**Control of band gap in Ga3In2As5 (Imm2) by biaxial strain in the (001) plane**

For Ga3In2As5 (Imm2), the biaxial strain in the (001) plane is sought at which the band gap equals 1.112 eV to within 0.020 eV. Each run uses revPBE0 in VASP. The geometries were taken from an earlier relaxation with r2SCAN. The available settings are limited to 0, +1, +2 and +3 %.

A first calculation at 0 % gives 1.372 eV.

With the extreme setting already giving too high a value, only settings in one direction are left to test. Next is +1 %, with a result of 1.254 eV.

A straight line through the two latest runs meets the target at roughly +2.2 %. The next run is therefore at +2 %, the nearest available setting, giving 1.105 eV.

This meets the target of 1.112 eV within the tolerance, and no further runs are needed.